Sought here is the thickness of a film with (100) faces that gives PtSi (Pnma) a mean nearest-neighbour distance of 2.395 Å within 0.001 Å. The values come from PBEsol in VASP. Sampling is restricted to 5.6, 8.4, 11.2 and 14 Å, with nothing in between.

The search begins at 11.2 Å, with a result of 2.392 Å.

Since the value is too low and a single run cannot tell the direction, 14 Å is tried next, giving 2.395 Å.

The target of 2.395 Å is met within the tolerance, and the search is complete after two runs.